The task is to find, among 10 crystals that contain oxygen, one with a shear modulus of 94.90 GPa to within 2.00 GPa. Candidates are calculated one by one with PBEsol in VASP 6.6.1. Values of the formation energy from earlier calculations are given for each candidate in the table below.

```
candidate	structure	formation energy (eV/atom)
NbGaO4	Cmmm	-2.41
Sr4SeO3	Pm-3m	-2.31
Sr2ScTaO6	P4/mmm	-3.24
Li2TaPO6	R3	-2.44
HfTiCd2O6	R3	-2.46
YGaO3	R3c	-2.80
NaCaO2	P4/mmm	-1.85
MgCu3O4	P4/mmm	-1.08
SrPbO2	P4/mmm	-1.95
NaHO	Pbcm	-1.37
```

Earlier results for crystals that contain oxygen show that those with a higher formation energy mostly have a lower shear modulus. This guides the choice of candidate.

The first calculation, for MgCu3O4, yields 58.11 GPa. The result falls short of the target. The next candidate is therefore NaCaO2, whose formation energy is lower at -1.85 eV/atom, and it yields 34.70 GPa. Against expectation, the result for NaCaO2 is further off, and the formation energy alone cannot be relied upon. With the result below the target, YGaO3 follows, having a formation energy of -2.80 eV/atom, which is lower. Its result is 68.68 GPa. With the result below the target, Sr2ScTaO6 follows, having a formation energy of -3.24 eV/atom, which is lower. Its result is 93.71 GPa. As the value meets the target of 94.90 GPa within the tolerance, the search ends with this crystal.